# Determination of the biaxial strain in the (11-20) plane at which ZnS (P6_3mc) reaches a target strain normal to the plane

Objective: find the biaxial strain in the (11-20) plane at which the strain normal to the plane of ZnS (P6_3mc) reaches -1.88 % within 0.20 %. Each run is an r2SCAN calculation in VASP. Runs are available only at the following settings: -2.4, -1.2, +1.2 and +2.4 %.

Run 1, at -2.4 %: 2.11 %. As a crystal that is stretched in a plane usually gets thinner across it, a value that is too high indicates on which side to continue. The next run uses -1.2 % and yields 0.98 %. A straight line through the last two runs reaches the target at about +1.8 %. The nearest available setting is +2.4 %, which gives -1.81 %. The result agrees with the target of -1.88 % within the tolerance. The search is complete after three runs.

All runs described above are listed below in order of execution.

| strain (%) | normal strain (%) |
|---|---|
| -2.4 | 2.11 |
| -1.2 | 0.98 |
| 2.4 | -1.81 |